Target: a mean nearest-neighbour distance of 1.818 Å, within 0.030 Å, among 11 crystals of four elements. Each candidate is calculated in turn with SevenNet-0 in SevenNet. The table lists the known mean atomic mass of every candidate.

| candidate | structure | mean atomic mass (u) |
|---|---|---|
| ZnCrAlFe | P4mm | 50 |
| Sc2TaNbO8 | C2 | 41 |
| Al3BAs2P2 | Pm | 38 |
| RbKAl2F8 | Cmmm | 28 |
| Li2NbPO6 | R3 | 23 |
| CoNi2PtSi4 | P2_1/m | 60 |
| MgSnTeSe | Ima2 | 87 |
| Sr3HfTi2O9 | P4/mmm | 45 |
| InGaZnO4 | Imma | 45 |
| HfSi2GeO8 | I-4m2 | 36 |
| ZnCdTeSe | Pm | 96 |

Earlier results for crystals of four elements show that those with a higher mean atomic mass mostly have a larger mean nearest-neighbour distance, which guides the choice. We start with RbKAl2F8, which gives 2.000 Å. Since the value exceeds the target, Li2NbPO6 follows, with a lower mean atomic mass (23 u) and a result of 1.831 Å. The result meets the target of 1.818 Å within tolerance, and the search ends with this crystal after two runs.